Our question is at what biaxial strain in the (111) plane the maximum zone-centre phonon frequency without LO shift of C (diamond) reaches 1358 cm⁻¹, allowing a tolerance of 2 cm⁻¹. To answer it, we run calculations with non-SCC DFTB in DFTB+. Only -1, -0.5, 0, +0.5 and +1 % are available as settings for the runs, and any answer must be chosen from among them.

Our first calculation, at 0 %, yields 1365 cm⁻¹.

That lies above the target, and one run alone cannot tell us the direction. A second run at +0.5 % gives 1359 cm⁻¹.

This is close enough to 1358 cm⁻¹ to count as a match, so no further runs are needed. In total we made two runs.